One of 9 crystals of space group Cmmm is to be found whose Debye temperature is 336.44 K, to within 10.00 K. PET-OMat-S calculations in UPET treat one candidate at a time.

The mean atomic mass of each candidate is already known:

```
candidate    mean atomic mass (u)
Ta3WO8                         71
ZrHfV2N4                       53
Ta2VO6                         57
AgMo                          102
Y2MgNiAu                       92
Al6CuPt3Ir2                   100
TaNbO4                         56
CrNi5                          58
AlMo2B2                        48
```

For crystals of space group Cmmm, a higher mean atomic mass has mostly gone with a lower Debye temperature in earlier results, and the choice follows this. The search starts with TaNbO4, which gives 509.91 K. Too high, so next a crystal with a higher mean atomic mass: Y2MgNiAu, at 92 u. It gives 224.92 K. To raise the result, the next crystal has a lower mean atomic mass: Ta3WO8, 71 u, giving 451.99 K. All three runs are done, and none gives the wanted crystal. By the search rule and the results, its mean atomic mass should be between 71 u and 92 u, but no untried candidate falls there. The closest result was 224.92 K, for Y2MgNiAu.